For H4C9N2O (C2/m), the biaxial strain in the (010) plane was sought at which the density equalled 1.595 g/cm³ to within 0.006 g/cm³. The runs used HSE06+D3 in VASP. Calculations could be carried out only at -2, -1, 0, +1 and +2 %.

At 0 %, the first run gave 1.643 g/cm³. The run left the value too high. As stretching a crystal usually lowers its density, the setting was moved to +2 %, and the result was 1.583 g/cm³.

Because the target lay between the results for 0 % and +2 %, the search continued at +1 %. This gave 1.613 g/cm³. Between the neighbouring settings +1 % and +2 % the result crossed the target of 1.595 g/cm³, but neither setting gave a value within the tolerance, so no setting was found. The closest was +2 % at 1.583 g/cm³. On a straight line between the two results, the target was reached at about +1.6 %.